The aim is a mean nearest-neighbour distance of 2.386 Å for Si5Ge (P3m1), with a tolerance of 0.001 Å. The required biaxial strain in the (0001) plane is located by a series of PET-OMat-S calculations in UPET 0.3.1. The settings considered here are restricted to 0, +0.75, +1.5 and +2.25 %.

The search is begun at 0 %, where 2.373 Å is found. It is known that stretching a crystal usually moves its atoms apart. With the current value too low, the calculation was therefore repeated at +1.5 %, which yielded 2.383 Å. A straight line through the last two runs reaches the target at about +1.95 %. The nearest available setting, +2.25 %, gives 2.387 Å. The result is therefore sufficiently close to the target of 2.386 Å, and no further runs were needed.